**Solving for the biaxial strain in the (001) plane at which LiI (rock salt) reaches a target density**

The question is at which biaxial strain in the (001) plane the density of LiI (rock salt) reaches 4.452 g/cm³. A tolerance of 0.010 g/cm³ is allowed. Calculations with LDA in GPAW answer it. Only the following settings can be computed: -1.5, -0.75, 0, +0.75 and +1.5 %.

The first run is at -0.75 %. It gives 4.553 g/cm³. The value so far is too high. We know that stretching a crystal usually lowers its density. The next setting is therefore 0 %. It gives 4.504 g/cm³. Draw a straight line through the last two points. It meets the target near +0.80 %. At +0.75 %, the closest setting, we get 4.457 g/cm³. This matches the target of 4.452 g/cm³ within the tolerance. The search ends after three runs.